Share of Mo replaced by Ta needed to reach a target lattice parameter a in Mo (bcc)

The task is to find the share of Mo replaced by Ta at which Mo (bcc) has a lattice parameter a of 3.1668 Å, to within 0.0009 Å. The calculations use PBE in GPAW. Keep in mind that runs exist only for 0, 3.12, 6.25 and 12.5 %, so the answer must be one of these settings.

Run one is made at 12.5 %. It gives 3.1759 Å. The search began at one boundary of the settings, where the value proved too high. Moving to the only side left, it tries 6.25 % and finds 3.1667 Å.

The value is within the tolerance, which completes the search after two runs. Between the calculated points, an interpolation places exactly 3.1668 Å at roughly 6.32 %.